Among 9 films that contain tin, a crystal with a surface energy of 0.67 J/m², within 0.03 J/m², is sought. Each surface energy comes from a PET-OMat-S calculation in UPET, done one candidate after another. The table below lists the mean nearest-neighbour distance of each candidate, taken from earlier calculations.

| candidate | crystal structure | film | mean nearest-neighbour distance (Å) |
|---|---|---|---|
| Ge2SnTe2S(010) | Cm | 6.3 Å | 2.63 |
| Ni3Sn2(001) | Pnma | 4.1 Å | 2.50 |
| Ge2SnTe3(010) | Cm | 4.3 Å | 2.87 |
| PdSn(010) | Pnma | 7.8 Å | 2.68 |
| Si2SnO6(001) | C2/c | 5.1 Å | 1.69 |
| Mn3Sn(0001) | P6_3/mmc | 4.2 Å | 2.54 |
| CuAuSn(001) | I4/mmm | 6.4 Å | 2.76 |
| Na4SnS4(001) | P-42_1c | 6.9 Å | 2.60 |
| CoPdSn2(10-10) | P-3m1 | 13.6 Å | 2.60 |

Among films that contain tin, a larger mean nearest-neighbour distance has mostly gone with a lower surface energy in earlier results. The search uses this as a guide. First, Mn3Sn(0001) is calculated, giving 1.20 J/m². Ge2SnTe3(010) follows, as its mean nearest-neighbour distance of 2.87 Å is larger and the last result was too high. The result is 0.17 J/m². The last two results, joined by a straight line, suggest a mean nearest-neighbour distance near 2.71 Å. Next is PdSn(010) (2.68 Å), the closest remaining, with 0.89 J/m². From a linear estimate through the last two results, the target lies near a mean nearest-neighbour distance of 2.74 Å. The closest remaining candidate is CuAuSn(001), at 2.76 Å, giving 0.56 J/m². After four runs, no crystal matching the target of 0.67 J/m² was found. The results and the search rule place the required mean nearest-neighbour distance between 2.68 Å and 2.76 Å. No remaining candidate lies in this interval. Closest so far: CuAuSn(001), with 0.56 J/m².